The aim is to locate the biaxial strain in the (001) plane for which the in-plane stress of Nb3WO8 (P2/m) comes to −6.040 GPa within 0.500 GPa, using PBE in VASP. The choice is restricted to -2, -1, +1 and +2 %, since those are the only settings at which runs can be made.

The search begins at −1 %, which gives −2.810 GPa.

At this point the result is too high. We know that more stretching needs more tensile stress, so the search moves to −2 %, and that run gives −5.829 GPa.

That is within the tolerance of the target, so the search stops here.